Which of 11 crystals of four elements has a longitudinal speed of sound of 3.39 km/s, within 0.20 km/s? We calculate the longitudinal speed of sound one candidate at a time with PBEsol in the unnamed plane-wave code. The following table collects the volume per atom of the candidates from earlier calculations.

| candidate | structure | volume per atom (Å³) |
|---|---|---|
| Ba2NbFeO6 | P4/mmm | 13.02 |
| HfTiWSi6 | P2 | 14.21 |
| Al2Cu2S3O | Pm | 14.91 |
| Si4GeSn2C5 | Cm | 13.56 |
| TiMnIrGe | F-43m | 13.10 |
| Sc3AlBN5 | Cm | 10.33 |
| Sr2MnPbO6 | P-3m1 | 14.72 |
| Mg2Ge2AsP3 | C2 | 22.56 |
| Nb2Ag2N3F3 | C2 | 12.74 |
| Bi2IBrO2 | Pmn2_1 | 23.26 |
| BeCd3Se2S2 | Cmm2 | 23.15 |

Earlier results for crystals of four elements show that those with a larger volume per atom mostly have a lower longitudinal speed of sound, and this guides the choice. The search begins with Sc3AlBN5. Its longitudinal speed of sound is 8.94 km/s. The last value lies above the target, so the next candidate needs a larger volume per atom. We choose Bi2IBrO2 (23.26 Å³), which gives 2.69 km/s. A linear estimate from the last two results suggests a volume per atom of roughly 21.81 Å³. The closest remaining candidate is Mg2Ge2AsP3, with 22.56 Å³, whose calculation yielded 5.58 km/s. Too high. We therefore turn to BeCd3Se2S2, whose volume per atom is larger at 23.15 Å³, and obtain 4.26 km/s. After four runs, the search stops here. The results point to a volume per atom between 23.15 Å³ and 23.26 Å³ for the wanted crystal, yet no untried candidate lies in that interval. The nearest value comes from Bi2IBrO2, with 2.69 km/s.